The search covers 12 crystals of the CdI2 type. The goal is a volume per atom of 10.16 Å³, within 0.60 Å³. Each candidate is calculated in turn with PBE+D3(BJ) in the unnamed plane-wave code. The mean atomic mass of each candidate is listed below. These values are already known.

| candidate | mean atomic mass (u) |
|---|---|
| NbH2 | 31.64 |
| OsO2 | 74.08 |
| Ta2N | 125.30 |
| CrO2 | 28.00 |
| PtTe2 | 150.09 |
| Ti2O | 37.24 |
| HfS2 | 80.87 |
| SiO2 | 20.03 |
| ZrN2 | 39.75 |
| MgH2 | 8.77 |
| GeI2 | 108.81 |
| SnSe2 | 92.22 |

Earlier results for crystals of the CdI2 type show that a higher mean atomic mass mostly goes with a larger volume per atom. This guides the choice among the candidates.

1. The first candidate is Ta2N. Its volume per atom comes out at 13.24 Å³.
2. Since this exceeds the target, the search moves to a lower mean atomic mass. SnSe2 has 92.22 u and gives 25.57 Å³.
3. The rule of thumb fails for SnSe2, since the result moved away from the target. More than the mean atomic mass plays a role. The search goes on. The next candidate, MgH2, has a lower mean atomic mass, namely 8.77 u, since the last result was too high. Its value is 10.57 Å³.

This crystal matches the target. The search ends after three runs.